The question is which of 10 crystals that contain tin has a band gap of 0.43 eV, within 0.09 eV. The band gap is calculated for one candidate at a time with PBEsol in GPAW 26.7.0.

For each candidate, the formation energy has already been calculated. The values are as follows.

```
candidate     structure  formation energy (eV/atom)
CaLaSn5Pb          Pmm2                      -0.528
Cs2SnF6           Fm-3m                      -2.779
GeSnS4              I-4                      -0.344
ZnBeGeSnP4         Aem2                      -0.180
Sn4S5              I4/m                      -0.428
Cs2SnPbBr5Cl       Amm2                      -1.407
V2Sn             I4/mmm                      -0.134
ZrSnPb2O6          I4/m                      -2.019
TiSn3Te4S4         C2/m                      -0.436
CsSn2AsBr2        P-6m2                      -0.767
```

Among crystals that contain tin, earlier results indicate that a higher formation energy mostly goes with a smaller band gap. The search uses this as a guide.

The first calculation concerns GeSnS4. Its band gap comes out at 1.97 eV. To bring the result down, a candidate with a higher formation energy is needed. The next calculation is for V2Sn, with a formation energy of -0.134 eV/atom, and gives 0.00 eV. The straight line defined by the two most recent results reaches the target at a formation energy near -0.180 eV/atom. Accordingly, ZnBeGeSnP4 is calculated next, its formation energy of -0.180 eV/atom being the closest among those left. The result is 0.44 eV. The crystal thus meets the target of 0.43 eV, and the search concludes.